Which of 11 crystals that contain bismuth has a volume per atom of 31.63 Å³, within 0.30 Å³? To find out, we run PBE+U calculations in VASP, one candidate per run. Each candidate comes with a known mean atomic mass:

| candidate | structure | mean atomic mass (u) |
|---|---|---|
| VNiBi2O6 | R3 | 62 |
| Li3Ni2BiO6 | C2/m | 37 |
| Mn4Bi2O11 | C2/m | 48 |
| KMnBiO4 | Pna2_1 | 52 |
| Mn6BiO8 | Fm-3m | 44 |
| SrV2Bi2O7 | R32 | 60 |
| Li2Mn2BiO6 | C2/m | 39 |
| ScNi2BiO6 | C2 | 47 |
| Mn2Rh2Bi2O9 | Pbam | 59 |
| TiCrBiO5 | C2/m | 49 |
| Gd2Tl2Bi3Sb | P6/mmm | 184 |

Earlier results for crystals that contain bismuth show that those with a higher mean atomic mass mostly have a larger volume per atom, so we use that to choose.

The first candidate is TiCrBiO5, and it gives 15.22 Å³.

This undershoots. The search turns to Gd2Tl2Bi3Sb, whose mean atomic mass is higher at 184 u. The result is 31.75 Å³.

This is the crystal that meets 31.63 Å³, and we stop.